**Target formation energy of CaSeO3 (Pnma) and the corresponding share of Se replaced by S**

The task is to find the share of Se replaced by S at which the formation energy of CaSeO3 (Pnma) reaches -2.00 eV/atom, to within 0.01 eV/atom. Calculations with PBE in VASP are used to answer it. For this study, calculations are possible at 0, 25, 50, 75 and 100 % and at no other setting.

The initial run was made at 100 % and gave -2.13 eV/atom.
Because the first setting was at the edge of the range and its value was too low, the remaining settings all lie in one direction. 50 % follows and returns -2.00 eV/atom.
The result is within tolerance of the target of -2.00 eV/atom, and the search closes here.